Among 11 crystals of three elements, we seek a crystal whose volume per atom equals 14.6 Å³ to within 0.7 Å³. Candidates are calculated one after the other with PBE, using Quantum ESPRESSO.

The table below gives the known mean atomic mass of every candidate.

| candidate | structure | mean atomic mass (u) |
|---|---|---|
| Zn5Hg3O8 | Pm | 66 |
| Pb5TeS4 | R-3m | 129 |
| CaPd2Ge2 | I4/mmm | 80 |
| Mg2Zn3O5 | R3m | 32 |
| GaCuO2 | Cmmm | 41 |
| MoPC | Pmm2 | 46 |
| Fe2SeS3 | Pm | 48 |
| LiFeF4 | I4_1/amd | 23 |
| La2YS3 | Immm | 77 |
| PbIBr | P4/nmm | 138 |
| Ti2CS | P6_3/mmc | 35 |

Within crystals of three elements, those with a higher mean atomic mass have in earlier results mostly shown a larger volume per atom. The next candidate is chosen with this in mind. The first calculation, for LiFeF4, yields a volume per atom of 11.7 Å³. Too low a result calls for a higher mean atomic mass. The candidate Ti2CS, at 35 u, gives 12.5 Å³. A linear estimate from the last two results puts the target near a mean atomic mass of 66 u. The closest remaining candidate is Zn5Hg3O8, with 66 u, which yields 14.3 Å³. The crystal sought has thereby been found, after three runs in total.